**Density of states near the Fermi level of Hf2NbMoN4 (P3m1) as a function of biaxial strain in the (0001) plane**

Calculations with r2SCAN in VASP were used to find the biaxial strain in the (0001) plane giving Hf2NbMoN4 (P3m1) a density of states near the Fermi level of 0.430 states/eV per atom, within 0.005 states/eV per atom. Before these calculations, the structures had been relaxed with PBE. No runs were possible between or beyond the listed settings, which were -1.6, -0.8, 0, +0.8 and +1.6 %.

The search began at 0 %, which gave 0.481 states/eV per atom. The value was too high. With only one run, the direction was unknown, so a second run followed at +0.8 %, giving 0.507 states/eV per atom. A linear estimate from the last two runs put the target at about −1.57 %. The run was made at −1.6 %, the nearest available, and gave 0.428 states/eV per atom. The value lay within the tolerance, which ended the search.

Each run described above appears below, in the order in which it was made.

```
strain (%)  DOS within 0.2 eV of the Fermi level (states/eV per atom)
0                                                               0.481
0.8                                                             0.507
−1.6                                                            0.428
```